**Which of the crystals that contain titanium has the wanted shear modulus?**

Using AM05 in VASP, we calculate the shear modulus of 11 crystals that contain titanium one at a time until one reaches 114.8 GPa, within 6.0 GPa. We already know the volume per atom of each candidate from previous calculations. The values are as follows.

\begin{tabular}{lrr}
\hline
candidate & structure & volume per atom (Å³) \\
\hline
TiPN3 & Amm2 & 12.73 \\
TiPdGe & half-Heusler & 16.93 \\
Ba2TiSnO6 & Fm-3m & 13.31 \\
TiOs & CsCl type & 14.28 \\
TiSiO4 & F-43m & 20.64 \\
TiC & rock salt & 9.88 \\
Mg2ZrTiO6 & P4/mmm & 12.30 \\
TiAs & rock salt & 16.75 \\
TiN & rock salt & 9.30 \\
Ti4C3N & Pm-3m & 9.70 \\
Sr2TiPbO6 & P4/mmm & 13.71 \\
\hline
\end{tabular}

Earlier results for crystals that contain titanium show that those with a larger volume per atom mostly have a lower shear modulus. We use this to guide the choice. We begin the search with TiPN3 and obtain 65.7 GPa. That is too low, so we turn to a crystal with a smaller volume per atom: TiC, with 9.88 Å³. It gives 189.8 GPa. A linear estimate from the last two results points to a volume per atom of about 11.60 Å³. We take Mg2ZrTiO6, at 12.30 Å³ the closest remaining candidate, and obtain 78.2 GPa. With a target of 114.8 GPa, the results and the search rule bound the volume per atom below by 9.88 Å³ and above by 12.30 Å³. No untried candidate lies within these bounds, so the search stops after three runs without a result. The closest result is that of Mg2ZrTiO6, 78.2 GPa.